Among 10 crystals that contain iridium, one with a mean nearest-neighbour distance of 2.741 Å, within 0.030 Å, is sought. Calculations use r2SCAN in the unnamed plane-wave code, for one candidate at a time. The known mean atomic mass of the candidates is as follows.

<table>
<tr><th>candidate</th><th>structure</th><th>mean atomic mass (u)</th></tr>
<tr><td>PtIrSi2</td><td>Pmc2_1</td><td>110.9</td></tr>
<tr><td>Ti3Ir</td><td>Pm-3n</td><td>84.0</td></tr>
<tr><td>Ir3WO8</td><td>Immm</td><td>74.0</td></tr>
<tr><td>RhIr5</td><td>Pmm2</td><td>177.3</td></tr>
<tr><td>Al12Ni2Rh6IrRu3</td><td>Fmm2</td><td>64.8</td></tr>
<tr><td>Al6CoIr5</td><td>Cmmm</td><td>98.5</td></tr>
<tr><td>Ti3Ir3SiGe2</td><td>P3</td><td>99.3</td></tr>
<tr><td>TaIrO4</td><td>P2_1/c</td><td>72.9</td></tr>
<tr><td>Co2IrSn3</td><td>Cmmm</td><td>111.0</td></tr>
<tr><td>Sc3HfIr8</td><td>R3m</td><td>154.3</td></tr>
</table>

Among crystals that contain iridium, earlier results link a higher mean atomic mass to a larger mean nearest-neighbour distance in most cases. This guides the search.

We start with Al6CoIr5. The calculated mean nearest-neighbour distance is 2.546 Å.

This is too low. So a crystal with a higher mean atomic mass is next: Co2IrSn3, with a mean atomic mass of 111.0 u. It gives 2.627 Å.

This lies below the target. We therefore try Sc3HfIr8, whose mean atomic mass is higher, at 154.3 u. Its result is 2.740 Å.

This is the crystal that was looked for. The search took three runs.